Screening crystals that contain tin for a target mean nearest-neighbour distance

Among 10 crystals that contain tin, I'm looking for one whose mean nearest-neighbour distance comes to 2.93 Å, within 0.03 Å. Method: PBEsol in GPAW, one candidate per run. The candidates, with their mean atomic mass, which is known already:

```
candidate           mean atomic mass (u)
Cu3Ag3GeSn (Pmm2)                     88
MgSn2SeS2 (I4/mmm)                    67
Ge2Sn2SeS3 (Cm)                       70
Ba3Zr2SnO9 (P-3m1)                    57
Si2Ge3Sn2C (Amm2)                     65
MoSn2 (P6_222)                       111
Pd3Sn7 (Im-3m)                       115
AgSn (R-3m)                          113
ZrGeSnC (Pmm2)                        74
SnO2 (Pccn)                           50
```

Guide for the choice: in earlier results for crystals that contain tin, those with a higher mean atomic mass mostly also have a larger mean nearest-neighbour distance. SnO2 goes first and comes out at 1.95 Å. The result is below the target, so the next candidate should have a higher mean atomic mass. AgSn has 113 u and comes out at 2.92 Å. That is the one. Finished after two runs.